In this example we had 13 crystals that contain nitrogen and wanted to find one with a minimum direct gap of 11.1 eV, within 0.1 eV. We calculated the minimum direct gap with G0W0@PBEsol in VASP, one candidate at a time. As a first step, done beforehand, the crystal structures had been relaxed with PBEsol.

For every candidate, the mean atomic mass was known in advance. It is given in the table below.

```
candidate    structure  mean atomic mass (u)
MgSiN2             R3m                    20
GaInN2             R3m                    53
ScGaInN3          P3m1                    45
Mg2NF         I4_1/amd                    20
B3PN2            I-4m2                    15
MgGeN2            P3m1                    31
InBN2            P-4m2                    38
YGaN2            P-4m2                    47
AlIn3N4           P3m1                    53
BN         zinc blende                    12
ScIn3N4          Pm-3m                    56
ScInN2            R-3m                    47
YScAlN3           I4mm                    34
```

Our choice was guided by earlier results for crystals that contain nitrogen. In those, a higher mean atomic mass had mostly come with a smaller minimum direct gap.

As the first candidate we took B3PN2. The result was 2.5 eV. This was too low, so next we chose a crystal with a lower mean atomic mass: BN, whose mean atomic mass is 12 u. It gave 11.1 eV. The value lay within the tolerance, so this crystal was the one, and the search was complete after two runs.